Locating a required minimum direct gap among crystals of three elements

Which of these 11 crystals of three elements reaches a minimum direct gap of 0.564 eV, within 0.060 eV? Candidates are calculated singly with r2SCAN in VASP. Structures: relaxed with rVV10 before the calculations reported here. The candidates, with their known mean atomic mass:

```json
[
  {"candidate": "WMoO6", "structure": "Pm", "mean atomic mass (u)": 47.0},
  {"candidate": "Y2Ge2Te5", "structure": "P-3m1", "mean atomic mass (u)": 106.8},
  {"candidate": "CdHgS2", "structure": "P-6m2", "mean atomic mass (u)": 94.3},
  {"candidate": "Y2Ge2O5", "structure": "P-3m1", "mean atomic mass (u)": 44.8},
  {"candidate": "Mo4Te7Se", "structure": "P3m1", "mean atomic mass (u)": 113.0},
  {"candidate": "CdZnS2", "structure": "P-6m2", "mean atomic mass (u)": 60.5},
  {"candidate": "Lu2Ge2O5", "structure": "P-3m1", "mean atomic mass (u)": 63.9},
  {"candidate": "Sc2Ge2Te5", "structure": "P-3m1", "mean atomic mass (u)": 97.0},
  {"candidate": "ZnSnO2", "structure": "P4mm", "mean atomic mass (u)": 54.0},
  {"candidate": "GeSnS4", "structure": "P-3m1", "mean atomic mass (u)": 53.3},
  {"candidate": "W4Te7Se", "structure": "P3m1", "mean atomic mass (u)": 142.3}
]
```

Earlier results for crystals of three elements show mean atomic mass and minimum direct gap mostly moving in opposite directions: a higher mean atomic mass, a smaller minimum direct gap. The next candidate is chosen accordingly.

We start with Y2Ge2Te5: 1.030 eV. To bring the value down, we choose a higher mean atomic mass. W4Te7Se has 142.3 u and gives 0.562 eV. Its value matches 0.564 eV within the tolerance, so this is the crystal looked for.